Which of 13 crystals of space group P4/mmm has a volume per atom of 11.27 Å³, within 0.20 Å³? To answer this, vdW-DF-cx calculations are run in SIESTA 5.4.2 on one candidate after another. The table below lists the candidates together with their mean atomic mass, which is already known.

| candidate | mean atomic mass (u) |
|---|---|
| TaNbP2 | 83.95 |
| SrCaTa2O6 | 58.56 |
| Ni2Ru3 | 84.12 |
| TaVW2 | 149.89 |
| V2MnRu | 64.47 |
| Sn2TeSe | 111.00 |
| NbIr | 142.56 |
| NiSi | 43.39 |
| SrHf2PbO6 | 74.78 |
| Ba2HfTiO6 | 59.70 |
| SrTi2PbO6 | 48.65 |
| SrZr2PbO6 | 57.33 |
| Ni2Cu3 | 61.60 |

Among crystals of space group P4/mmm, earlier results show that those with a higher mean atomic mass mostly also have a larger volume per atom. This trend guided the choice of candidates.

The first candidate is TaVW2, and its volume per atom comes out as 15.57 Å³.

This is too high, so a crystal with a lower mean atomic mass is tried next: Sn2TeSe, whose mean atomic mass is 111.00 u. It gives 30.14 Å³.

Against the rule of thumb, Sn2TeSe lies further from the target than the previous candidate. Evidently the mean atomic mass is not all that counts, and further candidates are considered. Since the result lies above the target, the next candidate should have a lower mean atomic mass. This is NiSi, with 43.39 u, and its calculation gives 11.31 Å³.

With this result the search is complete: this crystal is the one that was looked for, and it took three runs to find it.